**Searching crystals of space group R-3m that contain oxygen for a target elastic constant C11**

There are 16 crystals of space group R-3m that contain oxygen to choose from. We want one with an elastic constant C11 of 144.0 GPa, give or take 6.0 GPa. Each candidate is calculated in turn with HSE06 in the unnamed plane-wave code.

The volume per atom of every candidate is already known from earlier calculations. Here they are.

| candidate | volume per atom (Å³) |
|---|---|
| AlGaAg2O4 | 11.5 |
| ScAgO2 | 13.8 |
| CuBiO2 | 17.2 |
| LaAgO2 | 19.4 |
| LuSiO | 16.4 |
| ScSiO | 14.6 |
| CuScO2 | 12.8 |
| PdIrO2 | 12.4 |
| InCuO2 | 13.7 |
| AlGaAu2O4 | 11.6 |
| YCuO2 | 15.3 |
| ScAuO2 | 13.8 |
| Ca2AuBrO2 | 20.0 |
| GaAgO2 | 12.0 |
| AlGaCu2O4 | 10.5 |
| MgHgO2 | 13.4 |

Earlier results for crystals of space group R-3m that contain oxygen show a pattern. Those with a larger volume per atom mostly have a lower elastic constant C11. This guides the choice of the next candidate. First up is ScAuO2, with an elastic constant C11 of 217.7 GPa. Too high. CuBiO2 has a larger volume per atom, namely 17.2 Å³, so it comes next. It gives 146.9 GPa. The result is within the tolerance of the target value. This crystal is the answer.